At which biaxial strain in the (0001) plane does the c-axis lattice thermal conductivity at 300 K of CaMg2Sb2 (P-3m1) equal 6.50 W/(m K), within 0.04 W/(m K)? The question is answered by PET-OMAD-S+D3(BJ) calculations in UPET 0.3.1. Calculations can be carried out only at the following settings: -0.5, 0, +0.5 and +1 %.

The first run, at +0.5 %, gives 6.17 W/(m K). This value is too low, and a single run does not show which way to go. A second run is therefore made at +1 %, giving 5.89 W/(m K). Drawing a straight line through the two latest results gives about −0.09 % for the target. The run is made at 0 %, the nearest available setting, and yields 6.49 W/(m K). This satisfies the tolerance. In total the search comprised three runs.